Task: find which of 11 crystals that contain arsenic has a net spin moment per atom of 1.964 μB, within 0.100 μB. The net spin moment per atom is calculated for one candidate at a time with r2SCAN in VASP 6.6.1.

The candidates and their mean nearest-neighbour distances, as obtained in earlier calculations, are listed here.

```
candidate              mean nearest-neighbour distance (Å)
BaCo2As2 (I4/mmm)                                    2.529
Fe3As (Pm-3n)                                        2.380
TmNiAs (half-Heusler)                                2.607
Fe3As (Cu3Au type)                                   2.621
GdAs (rock salt)                                     2.943
CoRhAs (P-62m)                                       2.415
HoAs (rock salt)                                     2.896
TbAs (rock salt)                                     2.924
Cu2As2O7 (C2/m)                                      1.729
TmAs (rock salt)                                     2.892
ErAs (rock salt)                                     2.893
```

Guiding rule, from earlier results for crystals that contain arsenic: the mean nearest-neighbour distance and the net spin moment per atom mostly rise together, so a larger mean nearest-neighbour distance points to a larger net spin moment per atom. TbAs is calculated first and gives 2.998 μB. The result is too high. TmNiAs, with a smaller mean nearest-neighbour distance (2.607 Å), follows and gives 0.639 μB. The last two results, joined by a straight line, point to a mean nearest-neighbour distance of roughly 2.785 Å. Next: TmAs (2.892 Å), result 0.884 μB. Too low. Moving to a larger mean nearest-neighbour distance, HoAs (2.896 Å) is calculated and yields 2.003 μB. That matches the target of 1.964 μB, so this crystal is the one sought. The search is complete after four runs.